Goal: among 13 crystals of space group Cm, find one whose formation energy is -0.55 eV/atom, allowing 0.10 eV/atom either way. We run PBEsol in Quantum ESPRESSO 7.5 for one candidate at a time. From previous calculations, we already know the mean nearest-neighbour distance of every candidate. They are listed below.

```json
[
  {"candidate": "ZnPb3Se2S2", "mean nearest-neighbour distance (Å)": 2.562},
  {"candidate": "GeSnTe2", "mean nearest-neighbour distance (Å)": 2.906},
  {"candidate": "Ta3NbN5", "mean nearest-neighbour distance (Å)": 2.099},
  {"candidate": "Cd2Sn2SeS3", "mean nearest-neighbour distance (Å)": 2.723},
  {"candidate": "WMoSbP3", "mean nearest-neighbour distance (Å)": 2.379},
  {"candidate": "Li2MgSiSe3S", "mean nearest-neighbour distance (Å)": 2.301},
  {"candidate": "Sn2Sb2Te4Se", "mean nearest-neighbour distance (Å)": 2.916},
  {"candidate": "In4SbAs2P", "mean nearest-neighbour distance (Å)": 2.611},
  {"candidate": "Y2HfSiO7", "mean nearest-neighbour distance (Å)": 1.853},
  {"candidate": "ZrTa3Nb2N3", "mean nearest-neighbour distance (Å)": 2.143},
  {"candidate": "Zr4HfV2N7", "mean nearest-neighbour distance (Å)": 2.146},
  {"candidate": "Sc3AlO6", "mean nearest-neighbour distance (Å)": 1.905},
  {"candidate": "Al5GaAs2P4", "mean nearest-neighbour distance (Å)": 2.379}
]
```

For crystals of space group Cm, earlier results suggest that the mean nearest-neighbour distance and the formation energy tend to rise together: a larger mean nearest-neighbour distance mostly means a higher formation energy. That guides which candidate to try. First up is GeSnTe2, with a formation energy of -0.19 eV/atom. Too high, so the next candidate should have a smaller mean nearest-neighbour distance. We take Cd2Sn2SeS3 (2.723 Å) and get -0.48 eV/atom. This is close enough to the target of -0.55 eV/atom, so the search ends with this crystal after two runs.